Among 9 crystals of space group I4_1/amd that contain oxygen, the aim is to find one with a mean nearest-neighbour distance of 1.97 Å, within 0.01 Å. The mean nearest-neighbour distance is calculated with PBEsol in the unnamed code, one candidate at a time.

The mean atomic mass is already known for every candidate. The table below lists it.

| candidate | mean atomic mass (u) |
|---|---|
| HfO2 | 70 |
| TaBO4 | 43 |
| BaCu2O2 | 59 |
| TaInO4 | 60 |
| SnSiO4 | 35 |
| CaO2 | 24 |
| TaAlO4 | 45 |
| BaAg2O2 | 77 |
| TaGaO4 | 52 |

Earlier results for crystals of space group I4_1/amd that contain oxygen show that a higher mean atomic mass mostly goes with a larger mean nearest-neighbour distance. This trend guides the choice of candidates.

1. The search starts with TaInO4, which gives 2.00 Å.
2. The result is above the target. Moving to a lower mean atomic mass leads to BaCu2O2, whose mean atomic mass is 59 u. The calculation gives 1.97 Å.

It meets the target of 1.97 Å within the tolerance. The search ends after two runs.